Locating a chosen band gap among crystals that contain gallium

Which of 10 crystals that contain gallium reaches a band gap of 0.93 eV, within 0.10 eV? We answer by computing candidates in turn with PBE in VASP.

Previous calculations provide the volume per atom for all candidates. The table below collects them.

```
candidate,structure,volume per atom (Å³)
GaAlN2,Pca2_1,11.19
Ga5As4P,R3m,23.14
ScAl2Ga2N5,Cm,9.64
Ga2PbO4,Cc,15.86
Al3Ga4Sb3As4,R3m,26.41
GaIn5As6,Cm,28.60
Al2Ga2AsP2N,Cm,18.45
Ga4Ni3Pt,R3,13.50
GaInSbN,R3m,22.49
AlGa,R-3m,17.46
```

Earlier results for crystals that contain gallium show that a larger volume per atom mostly goes with a smaller band gap. This trend guides the choice of candidates. The search begins with Al3Ga4Sb3As4. Its band gap is 0.00 eV. The result is too low. We therefore pick a crystal with a smaller volume per atom: GaInSbN, at 22.49 Å³. It gives 0.00 eV. Since the value is below the target, we try Al2Ga2AsP2N, with a smaller volume per atom of 18.45 Å³. This gives 0.95 eV. The target, 0.93 eV, is thus met by this crystal. In total the search took three runs.